For Ba2YNbO6 (Fm-3m), we look for the biaxial strain in the (001) plane that brings the maximum zone-centre phonon frequency without LO shift to 788.6 cm⁻¹, allowing a deviation of 1.0 cm⁻¹, and we do so by running r2SCAN calculations in VASP 6.6.1. The only settings at which we can run the calculation are 0, +0.8, +1.6 and +2.4 %.

At +2.4 %, the first calculation gives a value of 782.5 cm⁻¹. A value that is too low at an end of the range tells us which way to go, since settings exist on one side only. The next step is +1.6 %, and this run gives 788.1 cm⁻¹. That falls within the tolerance, so no further runs are needed, and the search is complete after two runs.